**Searching crystals with the wurtzite structure for a chosen mean nearest-neighbour distance**

Here are 10 crystals with the wurtzite structure. We want one whose mean nearest-neighbour distance comes to 2.4482 Å, within 0.0300 Å. Candidates are calculated one after another with WC in SIESTA 5.4.2. We already know the mean atomic mass of all candidates. Here it is:

| candidate | mean atomic mass (u) |
|---|---|
| ZnS | 49 |
| BN | 12 |
| InSb | 118 |
| HgS | 116 |
| GaN | 42 |
| BAs | 43 |
| GaP | 50 |
| GaAs | 72 |
| InN | 64 |
| AlN | 20 |

The choice of candidates draws on a trend seen in crystals with the wurtzite structure. There, a higher mean atomic mass mostly goes with a larger mean nearest-neighbour distance.

First up is HgS, with a result of 2.5535 Å.

That is too high, so the next candidate should have a lower mean atomic mass. The choice is GaAs, whose mean atomic mass is 72 u. It gives 2.4641 Å.

This crystal matches 2.4482 Å closely enough. The search is over.